What share of Cd replaced by Zn puts the Debye temperature of CdO (rock salt) at 371.46 K? Within 8.00 K is good enough. We try settings one by one with PBE in SIESTA. We can't pick any setting we like. We can run at 0, 25, 50, 75 and 100 %, and only there.

First run: 100 %. Result: 563.60 K. Too high at the extreme setting. So we can drop that end and look only the other way. 75 % is next. The result is 447.95 K. Put a straight line through those two points. The target sits at roughly 58 %. We run 50 %, the nearest setting, and get 421.54 K. Draw a straight line through the last two runs. It hits the target at about 3 %. The nearest setting we can use is 0 %. There we get 374.20 K. That is within the tolerance. We stop here.